Using LAK in VASP 6.6.1, the share of Ga replaced by Al is varied until the band gap of GaAgO2 (R-3m) lies within 0.04 eV of 1.75 eV. Before these calculations, all structures were relaxed with PBEsol. The available settings were limited to 0, 25, 50, 75 and 100 %.

The search begins at 25 %, with a result of 1.56 eV. A second run at 0 % is needed, because the value is too low and one point alone does not show the direction. It gives 1.35 eV. A straight line through the last two runs reaches the target at about 48 %. The nearest available setting is 50 %, which gives 1.76 eV. That result lies close enough to 1.75 eV, so no further run is needed.